# Search over pressure for the lattice parameter c of La2TeS2 (I4/mmm)

The pressure giving La2TeS2 (I4/mmm) a lattice parameter c of 13.5361 Å (within 0.0300 Å) is sought. Each run uses PBE+D3 in Quantum ESPRESSO 7.5. Runs are available only at 0, 2, 4 and 6 GPa.

The first calculation, at 0 GPa, gives 14.1920 Å. Value so far is too high. Since pressure usually shortens the lattice parameters, the next setting is 2 GPa, which gives 13.9375 Å.

From a linear fit to the last two runs, target near 5.2 GPa. Closest setting 6 GPa gives 13.5491 Å. This is within the tolerance around the target of 13.5361 Å, so the search ends here after three runs.